## Tuning the band gap of AlN (wurtzite) by share of Al replaced by Ga

This search looks for the share of Al replaced by Ga at which AlN (wurtzite) has a band gap of 3.46 eV, within 0.10 eV. Each run uses PBEsol in the unnamed plane-wave code. Runs are available only at 0, 25, 50, 87.5 and 100 %.

Run one is at 87.5 % and gives 2.13 eV. The result is too low. To learn the direction, a second run is made at 25 %. It gives 3.48 eV. The target of 3.46 eV is reached within the tolerance. The search ends here after two runs. By interpolation, the setting for exactly 3.46 eV is about 25.9 %.